Task: tune the number of layers until MoTe2 (P6_3/mmc) has a band gap of 1.10 eV, within 0.01 eV. All runs are PBE in SIESTA. The crystal structures were relaxed beforehand with rev-vdW-DF2. The available settings are limited to 1, 2, 3 and 4 layers, and the answer must be sought among these.

At 2 layers the first run comes out at 1.00 eV. That is too low, and one run doesn't show which way to go, so we tried 4 layers next. It gives 0.81 eV. Wrong way. A run at 1 layer, on the opposite side, gives 1.10 eV. Close enough to 1.10 eV, so we're done.